**Selecting from boron interstitials in crystals that contain silicon by defect formation energy**

The task is to find, among 9 boron interstitials in crystals that contain silicon, one whose defect formation energy is 2.7 eV within 0.1 eV. Calculations use PET-MAD-S 1.6 in UPET 0.3.1, one crystal at a time. For each candidate, the maximum shift of a host atom from earlier calculations is as follows.

| candidate | crystal structure | defect | max. shift of a host atom (Å) |
|---|---|---|---|
| ZrTiSi4 | F222 | B interstitial, cell of 37 atoms | 0.33 |
| ZrSi2 | Cmcm | B interstitial, cell of 31 atoms | 0.28 |
| ZrTi3Si4 | Pm | B interstitial, cell of 33 atoms | 0.28 |
| HfTiMo2Si4 | C2/m | B interstitial, cell of 33 atoms | 0.31 |
| TiSi | Cmmm | B interstitial, cell of 33 atoms | 0.82 |
| WSi2 | I4/mmm | B interstitial, cell of 28 atoms | 0.25 |
| CoSi | P2_13 | B interstitial, cell of 33 atoms | 0.30 |
| CoSi2 | fluorite | B interstitial, cell of 49 atoms | 1.96 |
| PtSi | Pnma | B interstitial, cell of 33 atoms | 0.19 |

Earlier results show a pattern for boron interstitials in crystals that contain silicon. Those with a larger maximum shift of a host atom mostly have a lower defect formation energy, which guides the next pick.

First: the B interstitial in ZrTi3Si4, with a defect formation energy of 0.9 eV.

That is too low, so a crystal with a smaller maximum shift of a host atom is next: the B interstitial in PtSi, at 0.19 Å. It gives 3.8 eV.

Too high. Next comes the B interstitial in WSi2, with a larger maximum shift of a host atom of 0.25 Å, giving 2.7 eV.

This is the crystal that was sought, and the search ends.